The formation energy of crystals that contain magnesium and selection of a candidate with the target value

A crystal with a formation energy of -2.9342 eV/atom, within 0.1000 eV/atom, was searched for among 12 crystals that contain magnesium. To this end, the formation energy was computed with VASP, using r2SCAN, for one candidate at a time.

Values of the mean nearest-neighbour distance are available from earlier calculations for all candidates and are collected in the following table.

| candidate | mean nearest-neighbour distance (Å) |
|---|---|
| MgCrN2 (P6_3/mmc) | 2.0269 |
| MgSnBi2 (R3m) | 2.8691 |
| Mg4AsBr4Cl (P-6) | 2.5779 |
| MgTaInC (P-6m2) | 2.4097 |
| CaMg2S3 (P-3m1) | 2.6541 |
| MgSc4ZnO8 (F-43m) | 2.0506 |
| Mg3Zn2CdTe6 (Cm) | 2.7250 |
| BaMg3Nb2Al2O12 (I4mm) | 1.9282 |
| Mg3ZnSe4 (R-3m) | 2.7063 |
| Mg2ScTaO6 (P4/mmm) | 2.0713 |
| RbMgF3 (cubic perovskite) | 2.1931 |
| MgZn2CdSeS3 (Cm) | 2.4027 |

Candidates were selected with the help of earlier results for crystals that contain magnesium, which show that a larger mean nearest-neighbour distance mostly coincides with a higher formation energy. For MgCrN2, the first candidate, the formation energy was calculated as -0.8262 eV/atom. The value being above the target, the next candidate was BaMg3Nb2Al2O12, which has a smaller mean nearest-neighbour distance (1.9282 Å). It gave -2.9034 eV/atom. Since this result lies within the tolerance, the search was concluded with this crystal.